# Target uniaxial stress for Si2N2O (Cmc2_1): search over strain along [010] under uniaxial stress

We search for the strain along [010] under uniaxial stress that brings the uniaxial stress of Si2N2O (Cmc2_1) to -5.1 GPa, allowing 0.5 GPa, using PBE in VASP. The available runs cover -2.4, -1.2, +1.2 and +2.4 % and no other settings.

Starting from -1.2 %, the calculation returns -2.6 GPa. So far the result is too high. It is known that more stretching needs more tensile stress. This points to -2.4 % as the next setting, which yields -5.1 GPa. This is within the tolerance, so the search stops here.